Aim: a crystal among 11 crystals that contain oxygen with a density of 6.2 g/cm³, within 0.2 g/cm³. Method: r2SCAN in the unnamed plane-wave code, one candidate at a time. The candidates and their known mean atomic masses:

```
candidate            mean atomic mass (u)
Mg2Cd3Sn3O8 (C2)                    54.37
NbAlO4 (Pbcn)                       30.65
ZrTi3O8 (P2)                        30.23
Mg2ZrTi3O10 (Cm)                    27.71
TiP2O7 (P2_1)                       22.18
Sr2TiRuO6 (I4/m)                    42.02
RbPH2O4 (Fdd2)                      22.81
GaInAu2O4 (C2/m)                    80.31
ZnCu5O6 (Amm2)                      39.93
Cs3KTl4O4 (P1)                     109.95
Li2O (antifluorite)                  9.96
```

Earlier results for crystals that contain oxygen show that those with a higher mean atomic mass mostly have a higher density. I use this to guide the choice of the next candidate.

For the first candidate, Sr2TiRuO6, the result is 5.8 g/cm³.

Since the result falls short of the target, I choose Mg2Cd3Sn3O8, with a higher mean atomic mass of 54.37 u. It yields 6.1 g/cm³.

This is the crystal sought. The search is complete.